Which of these 12 crystals that contain molybdenum has a density of 12.162 g/cm³, within 0.200 g/cm³? We calculate the density one candidate at a time, using HSE06 in the unnamed code.

Known mean atomic mass for all candidates:

| candidate | structure | mean atomic mass (u) |
|---|---|---|
| Ta2WMo | Heusler | 160.4 |
| WMo3N4 | P-6m2 | 66.0 |
| Nb5WMo4 | P4/mmm | 103.2 |
| Mo3Ge | P6_3/mmc | 90.1 |
| WMo3O12 | P4 | 41.5 |
| Ni4Mo | I4/m | 66.1 |
| Pd3Rh5Mo | Imm2 | 103.3 |
| Zr3Mo2 | R-3m | 93.1 |
| V3MoSi2 | Fmm2 | 50.8 |
| VMo | CsCl type | 73.4 |
| MoC | NiAs type | 54.0 |
| NbRuMo2 | F-43m | 96.5 |

Earlier results for crystals that contain molybdenum show that a higher mean atomic mass mostly goes with a higher density. This guides the choice.

First candidate: MoC. Its density is 8.767 g/cm³.

Too low. Next is a crystal with a higher mean atomic mass: Zr3Mo2, at 93.1 u. It gives 7.864 g/cm³.

For Zr3Mo2 the result moved away from the target. The mean atomic mass is a rough guide only. We continue. Because the last result was too low, Ta2WMo, with a higher mean atomic mass of 160.4 u, was calculated next and gave 16.047 g/cm³.

Above target. Next candidate: Pd3Rh5Mo, whose mean atomic mass is lower at 103.3 u. Result: 12.248 g/cm³.

This crystal fits the target 12.162 g/cm³. The search ends here, after four runs.